**Data for Mg2ZnO3 (P-3m1): volume per atom against biaxial strain in the (0001) plane**

At which biaxial strain in the (0001) plane does the volume per atom of Mg2ZnO3 (P-3m1) reach 9.300 Å³, within 0.030 Å³? This is determined by calculations with PBEsol in the unnamed code. No settings other than -2.4, -1.2, 0, +1.2 and +2.4 % were considered in the calculations.

At 0 %, the first run yields 9.471 Å³. The next run used -2.4 %, which gave 9.136 Å³. This setting was chosen on the side indicated by physics, since stretching a crystal usually gives it more volume and the preceding value was too high. A linear estimate through the last two results gives about -1.2 %. The closest available setting, -1.2 %, is used next and yields 9.303 Å³. The deviation from the target is within the tolerance. The search was therefore closed.

The following table lists every run described above, in the order of execution.

```
strain (%),volume per atom (Å³)
0,9.471
-2.4,9.136
-1.2,9.303
```